# Finding the biaxial strain in the (010) plane that gives ZrHf3O8 (C222) the wanted volume per atom

The question was at which biaxial strain in the (010) plane the volume per atom of ZrHf3O8 (C222) comes to 14.317 Å³, within 0.020 Å³. I answered it by calculations with PET-OMat-S+D3(BJ) in UPET. Runs are possible only at the following settings: -1, 0, +1 and +2 %.

I began at 0 %, which gave 14.074 Å³. It is known that stretching a crystal usually gives it more volume. As the value was too low, the next run used +1 %, and the result was 14.183 Å³. On a straight line through the two latest runs, the target falls at about +2.2 %. The run at +2 %, the closest available, gave 14.303 Å³. As this is within the tolerance, no further runs were needed. The search took three runs in total.